**Control of the volume per atom of Fe3Co2Ni (P-3m1) by biaxial strain in the (0001) plane**

We searched for the biaxial strain in the (0001) plane at which the volume per atom of Fe3Co2Ni (P-3m1) equals 11.716 Å³ to within 0.020 Å³. All runs used PET-OMat-S as implemented in UPET 0.3.1. Runs can be performed at 0, +0.75, +1.5 and +2.25 %, and at no other setting.

At +0.75 %, the first calculation gave 11.580 Å³.
So far the result is too low. It is known that stretching a crystal usually gives it more volume. The search therefore moves to +2.25 %. There the value is 11.832 Å³.
From the last two runs, a linear estimate puts the target at about +1.56 %. The run at the nearest setting, +1.5 %, yielded 11.705 Å³.
This meets the tolerance. In total, the search required three runs.

The runs described in this section are listed below in the order of execution.

| strain (%) | volume per atom (Å³) |
|---|---|
| 0.75 | 11.580 |
| 2.25 | 11.832 |
| 1.5 | 11.705 |